# Screening crystals of three elements for a given elastic constant C13

Target: an elastic constant C13 of 48.1 GPa, within 1.0 GPa, among 12 crystals of three elements. Candidates are computed one by one using HSE06 in VASP. The table lists the volume per atom of each candidate, taken from earlier calculations.

```
candidate,volume per atom (Å³)
MgCdTe2 (P-4m2),34.5
MgCdSe2 (P-4m2),27.6
LaAlO3 (R-3c),10.8
CdGeP2 (I-42d),22.5
Cd2SeS (I-42d),27.2
AlCuSe2 (I-42d),21.9
CdSiP2 (I-42d),21.2
NaBeBi (P6_3/mmc),24.7
CdSiAs2 (I-42d),23.9
Cd2TeS (I-42d),30.0
CdSiSb2 (I-42d),30.2
MgSiAs2 (I-42d),23.3
```

For crystals of three elements, earlier results mostly pair a larger volume per atom with a lower elastic constant C13, and this guides the search.

The search begins with CdGeP2, at 58.1 GPa. Since the value is too high, we pick CdSiAs2 with its larger volume per atom (23.9 Å³) and obtain 55.4 GPa. Too high. Next is Cd2SeS, with the larger volume per atom of 27.2 Å³, giving 48.6 GPa. That matches 48.1 GPa within tolerance, and this crystal is the one looked for, found after three runs.